This search goes through 11 crystals of four elements, one at a time, until one shows a maximum zone-centre phonon frequency without LO shift of 1143.4 cm⁻¹ within 30.0 cm⁻¹. Method: PET-OMAD-S in UPET.

Candidates with their known mean atomic mass:

```
candidate   structure  mean atomic mass (u)
Ga3In2BN6        P3m1                 44.47
Mg4SnTe4Se        R3m                 80.53
Hf2Ge2SeS        P4mm                102.21
AlGa2SbAs2       Imm2                 73.01
NbVCO             R3m                 42.96
AlGaSbN         P-6m2                 58.12
Na2LiCuSe2      P-6m2                 45.73
ScTaIn2As2       F222                100.90
Si2GeSnO8          P3                 31.29
ZrHfSi2O8        C222                 37.82
In3SbAsP         P3m1                 95.35
```

In crystals of four elements, mean atomic mass is a useful guide, since earlier results mostly pair a higher mean atomic mass with a lower maximum zone-centre phonon frequency without LO shift.

First candidate: Mg4SnTe4Se, with a maximum zone-centre phonon frequency without LO shift of 262.7 cm⁻¹. To raise the result, the next crystal has a lower mean atomic mass: ZrHfSi2O8, at 37.82 u. Its calculation gives 886.9 cm⁻¹. That is below the target, so the next candidate should have a lower mean atomic mass: Si2GeSnO8, whose mean atomic mass is 31.29 u. It gives 1164.3 cm⁻¹. Found after three runs: this crystal is within the tolerance of the target value.